Here the goal is a mean nearest-neighbour distance of 2.6241 Å for CdTe (zinc blende), to within 0.0090 Å, by adjusting the share of Cd replaced by Zn. I did the calculations with PET-OMAD-S in UPET. The only settings I can do runs at are 0, 25, 50, 75 and 100 %.

First I tried 50 %. That gives 2.6871 Å. This is above the target, but one run isn't enough to know where to go, so the second run was at 0 %, giving 2.8129 Å. From a linear estimate on the last two runs, the target should be at about 75 %. I went with 75 %, the nearest option, and it gives 2.6608 Å. A straight line through the last two runs reaches the target at about 93 %. The nearest setting I can use is 100 %, which gives 2.6300 Å. That falls inside the tolerance, and the search took four runs in total.